We search 12 crystals of space group P3m1 for one with an elastic constant C12 of 45.5 GPa, give or take 4.0 GPa, running AM05 in SIESTA for one candidate at a time.

The table lists the formation energy of every candidate, taken from earlier calculations.

```
candidate	formation energy (eV/atom)
TiHgN2	-0.5152
MgCdO2	-1.7547
MgZnO2	-2.0143
GaIn2Sb3	-0.1065
WMoN2	-0.3458
AlGaInAs3	-0.3069
Zn2TeSe	-0.4054
AlGaSbAs	-0.2309
Rb2Au6P2IBr	-0.2092
Zn2HgS3	-0.4908
Zn6Se5S	-0.6251
ZnSiN2	-0.7286
```

Earlier results for crystals of space group P3m1 show that those with a higher formation energy mostly have a lower elastic constant C12. This guides the choice of candidates. First candidate: AlGaSbAs. Its elastic constant C12 comes out at 39.0 GPa. We need a higher value and turn to AlGaInAs3, with a lower formation energy of -0.3069 eV/atom. It returns 38.2 GPa. The result for AlGaInAs3 moves away from the target, against the rule of thumb. So the formation energy is not all that counts, and we continue. Since the value is too low, we try Zn2TeSe, which has a lower formation energy (-0.4054 eV/atom). Result: 47.1 GPa. That matches 45.5 GPa, and the search ends with this crystal after three runs.